**Selecting by longitudinal speed of sound from a set of crystals of space group Im-3m**

Calculations with PET-OMat-S in UPET, one candidate at a time, are used to find which of 9 crystals of space group Im-3m has a longitudinal speed of sound of 3.220 km/s, within 0.080 km/s.

To guide the search, we use the mean atomic mass of each candidate, which is already available:

```
candidate    mean atomic mass (u)
Ti4FeCo3                       53
Al4Co3Ni                       43
HfV3Co4                        71
NiAu4                         169
Al12CuPt3                      61
Zr4Ni7Ge6                      71
Al3Ni4Ge                       49
Hf4Ni7Ge6                      92
La4Al3FeO12                    44
```

Earlier calculations on crystals of space group Im-3m show that the longitudinal speed of sound mostly decreases as the mean atomic mass increases. This rule, which we apply only to crystals of space group Im-3m, guides the choice.

A calculation for Al12CuPt3 comes first and yields 4.897 km/s.

This is too high, so we turn to a crystal with a higher mean atomic mass: Hf4Ni7Ge6, with 92 u. It gives 4.703 km/s.

Since the value is too high, we look for a higher mean atomic mass. NiAu4, at 169 u, gives 3.198 km/s.

The result fits the target of 3.220 km/s, so this is the crystal we wanted. In all, the search took three runs.